## Matching a target electron affinity within sheets that contain chlorine

The search covers 12 sheets that contain chlorine. The goal is an electron affinity of 6.462 eV within 0.100 eV, calculated for each candidate in turn with r2SCAN in VASP 6.6.1. For each candidate we already know the mean nearest-neighbour distance from previous calculations, as the table shows.

| candidate | mean nearest-neighbour distance (Å) |
|---|---|
| Zn3Si2PbCl18 | 2.3235 |
| Cd3SiPb2Cl18 | 2.4692 |
| Hg3SiPb2Cl18 | 2.4751 |
| ScFeCl6 | 2.4047 |
| ZnSiCl6 | 2.2519 |
| Cd2I3Cl | 2.8821 |
| Zn3SiPb2Cl18 | 2.3993 |
| Mg3SiPb2Cl18 | 2.4236 |
| Mg2Br3Cl | 2.5890 |
| FeClO | 2.1180 |
| InCl3 | 2.5367 |
| GeCl2 | 2.6847 |

The choice follows a trend from earlier results for sheets that contain chlorine. Where the mean nearest-neighbour distance is larger, the electron affinity is mostly smaller.

1. First you compute ZnSiCl6 and get 3.482 eV.
2. Since the value falls short of the target, FeClO comes next, with a smaller mean nearest-neighbour distance of 2.1180 Å. It gives 6.516 eV.

The value is close enough to 6.462 eV, so this crystal is the answer.